Problem: find a crystal among 11 crystals of space group I-4m2 with a minimum direct gap of 2.97 eV, within 0.20 eV. Method: calculate the minimum direct gap with PBE0@PBE in GPAW 26.7.0, candidate by candidate. These calculations use structures that had already been relaxed with PBEsol. Each candidate's mean atomic mass is already available, as the table shows.

| candidate | mean atomic mass (u) |
|---|---|
| SiPbO4 | 50 |
| Al2InSbAs2 | 73 |
| Mg2CdS3 | 43 |
| SiGeO4 | 27 |
| Zn2CdS3 | 57 |
| ZrSiO4 | 31 |
| Si2SnC3 | 35 |
| Si5Ge | 36 |
| AlGa2N3 | 35 |
| Y2TeSe2 | 93 |
| Al2Ga5InN8 | 39 |

In crystals of space group I-4m2, as earlier results show, the minimum direct gap is mostly smaller where the mean atomic mass is higher. This points to which candidate to take.

Our first choice is Al2Ga5InN8, and its minimum direct gap is 3.62 eV.

Too high. A higher mean atomic mass should help, so the next candidate is SiPbO4, with a mean atomic mass of 50 u. It gives 2.93 eV.

Its value matches the target of 2.97 eV within the tolerance, and the search stops after two runs.